For SmB5C (P4mm), we look for the biaxial strain in the (001) plane at which the volume per atom comes to 9.60 Å³, allowing a deviation of 0.02 Å³. Each run uses PBEsol in VASP. Calculations are available only at the following settings: -0.5, 0, +0.5 and +1 %.

We begin at +0.5 % and obtain 9.57 Å³.

The value so far is too low. Because stretching a crystal usually gives it more volume, the next setting should lie on the side this indicates, so we try +1 %. It gives 9.66 Å³.

Between the neighbouring settings +0.5 % and +1 % lies the target, 9.60 Å³, but neither result is within the tolerance. The search therefore ends without a match. The closest is +0.5 %, giving 9.57 Å³. Interpolating in a straight line gives about +0.67 %.